Calculations with PBEsol, performed in GPAW, are used to locate the biaxial strain in the (010) plane at which TiGaSb (Fdd2) has a density of 7.201 g/cm³, within 0.010 g/cm³. Within this study, a crystal can be computed at 0, +0.8, +1.6 and +2.4 % only.

Starting at +2.4 % gives a value of 7.115 g/cm³. It is well established that stretching a crystal usually lowers its density. As the current result was too low, the setting +0.8 % was the sensible next choice, and it returned 7.294 g/cm³. A straight line through the last two runs reaches the target at about +1.63 %. The nearest available setting is +1.6 %, which gives 7.204 g/cm³. With this result inside the tolerance, the search is complete after three runs.